The biaxial strain in the (001) plane at which MnB (Pnma) reaches a given density

The question here is what biaxial strain in the (001) plane brings the density of MnB (Pnma) to 6.3 g/cm³, within 0.1 g/cm³. Runs with PBEsol in VASP are used to find it. Within this data set, results can only be looked up at 0, +1.5, +3 and +4.5 %.

A first run is made at 0 %. It gives 6.8 g/cm³. The value so far is too high. Since stretching a crystal usually lowers its density, the next run uses +1.5 %, which gives 6.6 g/cm³. Since the last step did not go far enough, +4.5 % is tried next, and it gives 6.3 g/cm³. That lies close enough to the target of 6.3 g/cm³, so no further runs are needed.